The question is this. At which biaxial strain in the (001) plane does the Fermi velocity of AlFe (CsCl type) reach 3.000 ×10⁵ m/s, within 0.007 ×10⁵ m/s? We answer it with calculations using PBE in GPAW 26.7.0. The available settings are limited to -0.8, 0, +0.8 and +1.6 %. Other settings cannot be computed.

A first calculation at 0 % gives 3.056 ×10⁵ m/s. Too high. Since one run gives no direction, the next run is at +0.8 %, and it yields 3.002 ×10⁵ m/s. That value is near enough to the target, so we stop after two runs.